The question here is which of 9 crystals of space group P4/nmm reaches a density of states near the Fermi level of 0.16 states/eV per atom, within 0.04 states/eV per atom. Candidates are calculated one after the other with WC, using GPAW.

Previous calculations provide the volume per atom of each candidate. They are summarised in the table below.

```
candidate  volume per atom (Å³)
PtRh                       14.5
RbMnSb                     30.4
AgPt                       15.8
SrMgSi                     25.3
TiGa                       16.1
TiSi                       14.9
Be2CdGe2                   15.4
RbMnBi                     32.8
CsCdSb                     35.4
```

Among crystals of space group P4/nmm, earlier results suggest that the density of states near the Fermi level mostly falls as the volume per atom rises. The search uses this to choose the next candidate.

The search begins with TiSi, which gives 1.04 states/eV per atom.

Too high, so the next choice is RbMnSb, whose volume per atom is larger (30.4 Å³). The result is 0.70 states/eV per atom.

To bring the result down, the search picks a crystal with a larger volume per atom: CsCdSb (35.4 Å³). It gives 0.10 states/eV per atom.

By a linear estimate from the last two results, the target corresponds to a volume per atom near 34.9 Å³. The closest remaining candidate is RbMnBi (32.8 Å³), which yields 0.69 states/eV per atom.

This search did not find a matching crystal in four runs. Its results, read together with the search rule, place the wanted volume per atom between 32.8 Å³ and 35.4 Å³. No untried candidate has a volume per atom within those bounds. The closest value obtained was 0.10 states/eV per atom, for CsCdSb.